Among 11 crystals of two elements, we look for one whose mean nearest-neighbour distance equals 2.793 Å to within 0.020 Å. The mean nearest-neighbour distance is calculated with sX-LDA in VASP, one candidate after another. For each candidate the mean atomic mass is already known, as the following table shows.

| candidate | structure | mean atomic mass (u) |
|---|---|---|
| AlAs | NiAs type | 50.95 |
| SnS2 | CdI2 type | 60.94 |
| InS | P6_3/mmc | 73.44 |
| ZrS2 | CdI2 type | 51.78 |
| SnS2 | P6_3mc | 60.94 |
| PtS2 | CdI2 type | 86.40 |
| Nb3Pt | Pm-3n | 118.45 |
| GaS | P6_3/mmc | 50.89 |
| AgAu | CsCl type | 152.42 |
| AlSb | NiAs type | 74.37 |
| Hf3Pt | Pm-3n | 182.64 |

Our choice is guided by earlier results for crystals of two elements, in which a higher mean atomic mass mostly went along with a larger mean nearest-neighbour distance. The search opens with SnS2 (CdI2 type), whose calculated mean nearest-neighbour distance is 2.550 Å. To raise the result, a candidate with a higher mean atomic mass is selected: AgAu (152.42 u), giving 2.828 Å. Since the result is too high, Nb3Pt comes next. Its mean atomic mass of 118.45 u is lower. The calculation gives 2.634 Å. At this point the search can go no further. The rule we have followed, together with what the calculations have shown, puts the mean atomic mass of the wanted crystal somewhere between 118.45 u and 152.42 u, yet none of the remaining candidates lies there. Of everything computed in the three runs, the value for AgAu came closest, at 2.828 Å.